## Selecting a crystal from the crystals of three elements by its minimum direct gap

Calculations with the unnamed plane-wave code at the PBEsol+D3(BJ) level were carried out candidate by candidate to find which of 14 crystals of three elements has a minimum direct gap of 2.451 eV within 0.200 eV. The previously known mean atomic masses of the candidates are collected in the following table.

| candidate | structure | mean atomic mass (u) |
|---|---|---|
| ScGaO3 | R32 | 32.5 |
| W2SeS3 | C2/m | 90.5 |
| AlAuS2 | P6_3/mmc | 72.0 |
| Mg2SnO4 | spinel | 33.0 |
| Sn2CO6 | C222 | 38.4 |
| Si2N2O | Cmc2_1 | 20.0 |
| AlCuS2 | P6_3/mmc | 38.7 |
| Mg2Al2Se5 | P-3m1 | 55.3 |
| SrSnO3 | cubic perovskite | 50.9 |
| Mg2TiO4 | spinel | 22.9 |
| AlCuO2 | P6_3/mmc | 30.6 |
| Sb2Te2S | R3m | 106.2 |
| AlAgO2 | P6_3/mmc | 41.7 |
| Mg2SiO4 | spinel | 20.1 |

The choice among the candidates is guided by earlier results for crystals of three elements, in which a higher mean atomic mass mostly came with a smaller minimum direct gap.

The first candidate is Mg2SiO4, with a calculated minimum direct gap of 5.127 eV.

With the result above the target, we turned to Mg2Al2Se5, whose mean atomic mass of 55.3 u is higher, and found 1.336 eV.

On a linear estimate, the target should be met at a mean atomic mass near 44.9 u. AlAgO2, with a mean atomic mass of 41.7 u, is the nearest of the remaining crystals and gives 2.709 eV.

Being too high, this led us to a candidate with a higher mean atomic mass, namely SrSnO3 (50.9 u), for which the calculation gives 2.458 eV.

This crystal is therefore the one that was looked for, and the search ends after four runs.